At what biaxial strain in the (001) plane does the density of La2MgO4 (I4/mmm) reach 6.508 g/cm³, within 0.010 g/cm³? Calculations with PET-OMat-S+D3(BJ) in UPET 0.3.1 answer this. The choice of settings is fixed. Calculations can be done at -0.8, 0, +0.8 and +1.6 %, and at no other values.

The first run, at 0 %, gives 6.444 g/cm³. We know that stretching a crystal usually lowers its density. The current value is too low. This points to −0.8 % as the next setting. The result is 6.512 g/cm³.

This is within the tolerance. The search ends. An interpolation between runs suggests exactly 6.508 g/cm³ at roughly −0.753 %.